## Setting the band gap of InN (wurtzite) by shear strain between [1-100] and [0001]

We looked for the shear strain between [1-100] and [0001] that brings the band gap of InN (wurtzite) to 0.64 eV (tolerance 0.01 eV), calculating with HSE06 in VASP. The geometries used here come from an earlier relaxation with r2SCAN. Calculations can only be run at the following settings: 0, +1.5, +3 and +4.5 %.

The run at 0 % comes out at 0.70 eV. Starting from an extreme setting gave a value above the target. That leaves only the settings on one side, and +1.5 % comes next, at 0.67 eV. Drawing a straight line through the last two results suggests about +3.0 %. The nearest setting we can use is +3 %, giving 0.64 eV. That is within the tolerance of the target, so the search stops here.